## Target longitudinal speed of sound among crystals of space group Pm that contain germanium

Calculations with SevenNet-l3i5 in SevenNet were made, one candidate at a time, to find which of 9 crystals of space group Pm that contain germanium had a longitudinal speed of sound of 4.39 km/s within 0.06 km/s. Values of the mean nearest-neighbour distance from earlier calculations are given below for all candidates.

| candidate | mean nearest-neighbour distance (Å) |
|---|---|
| HfSi3Ge2C2 | 2.0213 |
| NiPt3Si2Ge2 | 2.4221 |
| VNi2Pd3SiGe2 | 2.4290 |
| PdPtSiGe | 2.4966 |
| NiIr3Si3Ge | 2.4088 |
| CoPt3Ge4 | 2.4546 |
| Si3Ge11Sn2 | 2.4828 |
| Cu2AgGe | 2.5751 |
| Ti4Ni4SiGe3 | 2.4350 |

Previous results for crystals of space group Pm that contain germanium indicated that the longitudinal speed of sound mostly fell as the mean nearest-neighbour distance rose, those with a larger mean nearest-neighbour distance having a lower longitudinal speed of sound. The search followed this.

PdPtSiGe came first and gave a longitudinal speed of sound of 4.15 km/s. Since the value fell short of the target, CoPt3Ge4, with its smaller mean nearest-neighbour distance of 2.4546 Å, was taken next, giving 3.84 km/s. With CoPt3Ge4, the result moved away from the target despite its mean nearest-neighbour distance. The rule of thumb did not hold here, and the search went on. Since the value fell short of the target, NiIr3Si3Ge, with its smaller mean nearest-neighbour distance of 2.4088 Å, was taken next, giving 4.37 km/s. Its result matched 4.39 km/s within the tolerance, which made it the crystal looked for.